Using PBE in SIESTA, runs at several settings of the biaxial strain in the (110) plane are made until the density of WMoO6 (P4/nmm) lies within 0.007 g/cm³ of 5.369 g/cm³. Calculations are available only at -0.5, 0, +0.5 and +1 %.

We start at 0 %, which gives 5.424 g/cm³.

The value so far is too high. Since stretching a crystal usually lowers its density, the next setting is +1 %, which gives 5.329 g/cm³.

The last two runs, joined by a straight line, point to about +0.58 %. At +0.5 %, the nearest available setting, the result is 5.374 g/cm³.

This run is within the tolerance, and the search concludes after three runs.